Which of 10 crystals of space group P4_2/mnm comes to a maximum zone-centre phonon frequency without LO shift of 632 cm⁻¹, give or take 20 cm⁻¹? To find out, r2SCAN calculations in the unnamed plane-wave code are run for one candidate at a time. Values of the volume per atom from earlier calculations are available for all candidates and are shown below.

\begin{tabular}{lr}
\hline
candidate & volume per atom (Å³) \\
\hline
AlP & 21.498 \\
TiS2 & 19.626 \\
VO2 & 9.722 \\
ZnF2 & 11.529 \\
MgTe & 35.234 \\
TiSe2 & 22.746 \\
TiO2 & 10.401 \\
ZrO2 & 12.863 \\
ZnO & 12.344 \\
In2MoO6 & 12.298 \\
\hline
\end{tabular}

The choice is guided by earlier results for crystals of space group P4_2/mnm, in which the maximum zone-centre phonon frequency without LO shift mostly falls as the volume per atom rises. First to be calculated is ZnF2, which comes out at 522 cm⁻¹. As the result is too low, the search moves to a smaller volume per atom and takes VO2 (9.722 Å³), which comes out at 646 cm⁻¹. The result lies within the allowed deviation from the target, and this crystal ends the search.